**Adjusting share of Ag replaced by Au to reach a target density for Ca3Ag3Sb2P (P-6)**

This section describes a search for the share of Ag replaced by Au at which the calculated density of Ca3Ag3Sb2P (P-6) equals 8.29 g/cm³ within 0.10 g/cm³. All runs used PBEsol as implemented in the unnamed code. Runs are available at 0, 33.3, 66.7 and 100 % and at no other settings.

At 66.7 %, the calculated value is 7.52 g/cm³. As the result lies below the target and one point alone does not show which way to proceed, we tried 33.3 % next, obtaining 6.76 g/cm³. The previous step increased the deviation from the target. The next setting, 100 %, lies on the opposite side and gives 8.30 g/cm³. As this falls within the tolerance, the search stops, having taken three runs in total.